The question is which of 9 crystals of space group F222 that contain germanium has a formation energy within 0.0070 eV/atom of -0.2817 eV/atom. PBE calculations in Quantum ESPRESSO are done for one candidate at a time.

The table lists the mean atomic mass of the candidates, which is already available.

| candidate | mean atomic mass (u) |
|---|---|
| TiNbGe4 | 71.88 |
| TiTaGe4 | 86.56 |
| TiSiGe | 49.53 |
| ZrTiSi2Ge2 | 56.75 |
| HfSiGe | 93.07 |
| TiVGe4 | 64.89 |
| TaSiGe | 93.89 |
| ScTaGe4 | 86.07 |
| HfTiSi2Ge2 | 71.30 |

The choice was guided by earlier results for crystals of space group F222 that contain germanium, in which a higher mean atomic mass mostly comes with a higher formation energy.

The first calculation is for ZrTiSi2Ge2 and gives -0.4772 eV/atom.

The value is below the target, and TaSiGe, with a higher mean atomic mass of 93.89 u, is tried next. It gives -0.2786 eV/atom.

With this result the search is complete: this crystal is the one required.